Among 10 crystals that contain tin, the one with a volume per atom of 12.34 Å³, within 0.60 Å³, was sought. The volume per atom was calculated for one candidate at a time with PBEsol+D3(BJ) in the unnamed plane-wave code. Known values of mean atomic mass for the candidates are given in the table.

```
candidate    structure  mean atomic mass (u)
SnTe         rock salt                   123
SnTe       zinc blende                   123
SnSe2        CdI2 type                    92
SnO             P4/nmm                    67
SnSe         rock salt                    99
SnAs         rock salt                    97
SnO2            rutile                    50
SnO2          I4_1/amd                    50
SnO             Pmn2_1                    67
SnSb         rock salt                   120
```

Among crystals that contain tin, a higher mean atomic mass has been found in earlier results to go mostly with a larger volume per atom, and the choice of candidates was guided accordingly. A value of 22.46 Å³ was obtained for the first candidate, SnAs. This result is too high, so a candidate with a lower mean atomic mass was taken next: SnO (P4/nmm), with a mean atomic mass of 67 u. It gave 17.48 Å³. The target having been exceeded, SnO2 (rutile) was chosen for its lower mean atomic mass of 50 u. Its calculation gave 12.02 Å³. This crystal is thus the one that was looked for, and no further candidates were calculated.